At which strain along [111] under uniaxial stress does the volume per atom of BaTiO3 (cubic perovskite) reach 13.23 Å³, within 0.02 Å³? I ran PBE calculations in VASP 6.6.1 to find out. The settings we could run are -1, 0, +1 and +2 %. Nothing in between was computed.

At -1 % the result is 13.04 Å³. The value so far is too low. Since stretching a crystal usually gives it more volume, the next run goes to +1 %, which gives 13.20 Å³. Right direction, not far enough yet. Going on to +2 % gives 13.28 Å³. No setting hits the target. +1 % and +2 % are neighbours and their results bracket 13.23 Å³, yet both fall outside the tolerance. Best of the two is +1 % at 13.20 Å³. Interpolating linearly, the target would be reached near +1.4 %.